Target: an effective electron mass of 0.34 mₑ (within 0.01 mₑ) among 12 crystals that contain cadmium. Candidates are calculated one at a time with PBEsol using the unnamed plane-wave code. The following values of minimum direct gap come from earlier calculations on the candidates.

```
candidate           minimum direct gap (eV)
KLuCdH6 (P3m1)                        1.300
MgCdO2 (R-3m)                         1.844
Zn2Cd2Te3Se (C2)                      0.766
Cd2H2BrClO2 (P3m1)                    1.588
MgCdHg3S5 (Imm2)                      0.342
Mg2BeCd2Te5 (R3m)                     1.418
Mg2ZnCdS4 (P3m1)                      1.921
MgCd2HgSe4 (I-42m)                    0.605
Mg3Zn2CdTe6 (P31m)                    1.295
CdPbTe2 (Pmc2_1)                      1.347
Cd2As3I (C2/c)                        1.083
Mg2ZnCdTe4 (P3m1)                     1.116
```

In earlier results for crystals that contain cadmium, those whose minimum direct gap is larger mostly have a larger effective electron mass. The selection follows this rule, restricted to crystals that contain cadmium.

1. The search begins with MgCdHg3S5, whose effective electron mass comes out at 0.06 mₑ.
2. Too low: the search moves to a larger minimum direct gap, choosing CdPbTe2 (1.347 eV). The result is 0.43 mₑ.
3. Linear estimate: a minimum direct gap of about 1.103 eV. The nearest remaining candidate, Mg2ZnCdTe4 (1.116 eV), gives 0.11 mₑ.
4. A linear estimate through the last two points gives a minimum direct gap of about 1.282 eV, so Mg3Zn2CdTe6, at 1.295 eV, is next. It yields 0.11 mₑ.
5. The result falls short of the target. Next is KLuCdH6, whose minimum direct gap is larger at 1.300 eV, and it gives 0.39 mₑ.

Search result: none. The expected minimum direct gap lies between 1.295 eV and 1.300 eV, according to the search rule and the values computed so far. None of the untried candidates has a minimum direct gap in this range. The closest value, 0.39 mₑ, belongs to KLuCdH6.